# Finding the pressure at which ScAlGaInO6 (Cm) reaches a target band gap

Using PBE in GPAW, I look for the pressure at which ScAlGaInO6 (Cm) reaches a band gap of 2.78 eV, within 0.02 eV. Available settings: 0, 2.5, 5 and 7.5 GPa. Calculations at other settings are not possible.

Run one, at 0 GPa: 2.48 eV.
My first run used the setting at one end of the range, and its result came out too low. That leaves only settings on one side, so I ran 5 GPa next, which gives 2.69 eV.
The linear estimate from the last two runs is about 7.1 GPa. I run the closest setting, 7.5 GPa, and get 2.79 eV.
That is within the tolerance, so the search ends here.